At what biaxial strain in its plane does ReMoS4 (single layer) have a film height of 3.345 Å, to within 0.005 Å? I find out with calculations in GPAW 26.7.0, using PBEsol. I can only run calculations at the following settings: -1.5, -0.75, 0, +0.75 and +1.5 %.

A first calculation at +0.75 % yields 3.267 Å. That is too low, and one run does not show which way to go, so I make a second run at +1.5 %. It gives 3.235 Å. From the last two runs, a straight line points to about -1.08 %. At -0.75 %, the nearest available setting, the result is 3.320 Å. The linear estimate through the last two points is -1.41 %. Taking the nearest available setting, -1.5 %, I obtain 3.342 Å. With this value inside the tolerance, the search is complete after four runs.